Of 10 crystals that contain arsenic, the one whose effective hole mass equals 0.107 mₑ to within 0.009 mₑ is to be identified. Calculations are done singly, with WC using GPAW 26.7.0. Structural relaxation was carried out separately, with PBE, before the present calculations. The table below lists the band gap of the candidates, taken from previous calculations.

| candidate | band gap (eV) |
|---|---|
| Al3GaB2AsP5 (Cm) | 0.7 |
| Al5GaIn6As2P10 (P1) | 1.0 |
| AlB4SbAs4 (Cm) | 0.6 |
| Al2InSbAs2 (Cm) | 0.5 |
| Al5Sb2As2P (C2) | 1.2 |
| AlGa2In3AsP5 (P1) | 0.6 |
| Ga2InAsP2 (I-4m2) | 0.5 |
| Al3In3As4P2 (C222) | 0.7 |
| Li2NbAsO6 (R-3) | 2.4 |
| Al5Sb2AsP2 (P1) | 1.1 |

In earlier work on crystals that contain arsenic, crystals with a larger band gap have mostly shown a larger effective hole mass. The next candidate is chosen with this in mind.

The first calculation, for Al3GaB2AsP5, yielded 0.326 mₑ.

As the value is too high, the search moved to a smaller band gap, choosing Al2InSbAs2 (0.5 eV). The calculation gave 0.107 mₑ.

This identifies the crystal in question, and no further candidates were examined.